**Finding a crystal with a set density among crystals of space group R-3m that contain iron**

To find which of 13 crystals of space group R-3m that contain iron reaches a density of 6.7 g/cm³ within 0.3 g/cm³, we ran SevenNet-0 calculations in SevenNet 0.13.0, one candidate at a time.

For each candidate, the mean atomic mass was known beforehand:

```json
[
  {"candidate": "Fe2Co3Pt3", "mean atomic mass (u)": 109},
  {"candidate": "Fe3Co3S8", "mean atomic mass (u)": 43},
  {"candidate": "FePd", "mean atomic mass (u)": 81},
  {"candidate": "MnFe2Ge", "mean atomic mass (u)": 60},
  {"candidate": "Fe3Co2", "mean atomic mass (u)": 57},
  {"candidate": "Al2Fe5", "mean atomic mass (u)": 48},
  {"candidate": "Fe2Co3Ni3", "mean atomic mass (u)": 58},
  {"candidate": "Fe2Co3Pd3", "mean atomic mass (u)": 76},
  {"candidate": "Fe2Pt3", "mean atomic mass (u)": 139},
  {"candidate": "FePt", "mean atomic mass (u)": 125},
  {"candidate": "YFe3", "mean atomic mass (u)": 64},
  {"candidate": "InFe2Co4Pb", "mean atomic mass (u)": 84},
  {"candidate": "FeRu", "mean atomic mass (u)": 78}
]
```

Earlier results for crystals of space group R-3m that contain iron showed that those with a higher mean atomic mass mostly have a higher density. This guided the choice of candidates.

1. The search began with MnFe2Ge. Its density was 8.6 g/cm³.
2. This was too high, so a crystal with a lower mean atomic mass came next: Fe3Co3S8, whose mean atomic mass is 43 u. It gave 4.8 g/cm³.
3. A straight line through the last two results put the target at a mean atomic mass of about 52 u. The nearest remaining candidate was Al2Fe5 (48 u), which gave 6.6 g/cm³.

So this was the crystal in question, found after three runs.